### Adjusting the strain along [0001] under uniaxial stress to reach a set maximum atomic spin moment in MnB2 (P6/mmm)

To establish the strain along [0001] under uniaxial stress that gives MnB2 (P6/mmm) a maximum atomic spin moment of 3.21 μB (tolerance 0.01 μB), a series of mTASK calculations was performed with VASP 6.6.1. The geometries were taken from earlier relaxations performed with PBEsol. Runs are available at -1.2, 0, +1.2 and +2.4 % and at no other settings.

The first calculation, at 0 %, gave 3.28 μB.

With the value too high and only one run available, the direction was uncertain, so a second calculation was carried out at +1.2 %. It gave 3.33 μB.

The last two results, joined by a straight line, point to about -1.7 %. A calculation at the nearest available setting, -1.2 %, gave 3.21 μB.

The result is within the tolerance, and no further runs were needed. In total the search took three runs.